Suppose a mean nearest-neighbour distance of 2.7033 Å is required, within 0.0400 Å. Which of 14 crystals of four elements provides it? We calculate candidates one at a time, using GPAW with r2SCAN+D3(BJ).

The candidates, with their known mean atomic mass, are:

```
candidate    structure  mean atomic mass (u)
GeSnSeS3          P3m1                  61.1
NbCuSe2O7         Cmcm                  38.8
NbReSe2S2        P-6m2                  83.5
CdHgTeSe          Pmm2                 129.9
GaIn3Te2Se2       P3m1                 103.4
ZnAl2GeO6        P-6m2                  28.8
TaReW2S8          P2/m                  82.6
PdPtTe2S2           Pm                 103.5
GaInAsP            R3m                  72.6
MgCdB4H16         Cmm2                   8.9
GaSbTeSe2         P3m1                  95.4
WMoSe2S2          P3m1                  83.6
PdPtTeS            R3m                 115.3
Li4Al3GaC4       P-43m                  18.9
```

For crystals of four elements, a higher mean atomic mass mostly goes with a larger mean nearest-neighbour distance, as earlier results show. We use this to choose.

We begin with TaReW2S8 and obtain 2.4146 Å. As the value falls short of the target, the next candidate should have a higher mean atomic mass. This is PdPtTe2S2, at 103.5 u, which gives 2.4983 Å. Too low, then. Next is PdPtTeS, whose mean atomic mass of 115.3 u is higher, and it yields 2.4670 Å. For PdPtTeS, the outcome runs against the tendency, so mean atomic mass does not account for everything. The search goes on. To bring the value up, the next candidate has a higher mean atomic mass: CdHgTeSe (129.9 u). It returns 2.7064 Å. Here we have found the crystal in question, and no further run is needed.